Adjustment of the mean nearest-neighbour distance of AuSbTe2 (R3m) through the biaxial strain in the (11-20) plane

The aim is to identify the biaxial strain in the (11-20) plane for which the mean nearest-neighbour distance of AuSbTe2 (R3m) equals 2.83 Å to within 0.01 Å. This is addressed by calculations with VASP at the PBE level. The settings accessible to the calculations are restricted to -4.5, -3, -1.5 and 0 %.

The search is started at 0 %, which yields 2.92 Å. Because stretching a crystal usually moves its atoms apart, and the current value is too high, the search was moved to -3 %. There, 2.86 Å was obtained. Assuming a linear dependence between the last two points, the target would be reached at about -4.5 %. At -4.5 %, the nearest setting available, 2.83 Å is obtained. This result meets the target within the tolerance. The search was accordingly concluded, three runs having been made in all.